Which of 11 crystals of space group R3m that contain arsenic reaches a formation energy of −0.13 eV/atom, within 0.03 eV/atom? We answer by computing candidates in turn with LDA in CP2K. Previous calculations provide the volume per atom for all candidates. The table below collects them.

| candidate | volume per atom (Å³) |
|---|---|
| Hg2AsBr | 30.168 |
| Al2Sb5As5P2 | 28.067 |
| GaTlAsP | 24.365 |
| Ga2Sb2As3P | 25.773 |
| AlInBiAs | 29.080 |
| Ga5AsP3N | 18.451 |
| SbAsTe2S | 26.398 |
| In7AsP6 | 25.278 |
| Al5AsP3N | 18.327 |
| AlBAsN | 12.042 |
| Al4GaAs5 | 22.302 |

Earlier results for crystals of space group R3m that contain arsenic show that a larger volume per atom mostly goes with a higher formation energy. This trend guides the choice of candidates.

Al5AsP3N is calculated first. The result is −0.61 eV/atom. The result is too low. We therefore pick a crystal with a larger volume per atom: Al2Sb5As5P2, at 28.067 Å³. It gives 0.08 eV/atom. By a linear estimate, the target corresponds to a volume per atom of about 25.103 Å³. In7AsP6, at 25.278 Å³, is the nearest remaining choice. It yields −0.22 eV/atom. We draw a straight line through the last two results. It places the target near a volume per atom of 26.115 Å³. The nearest remaining candidate, SbAsTe2S at 26.398 Å³, gives −0.15 eV/atom. The target, −0.13 eV/atom, is thus met by this crystal. In total the search took four runs.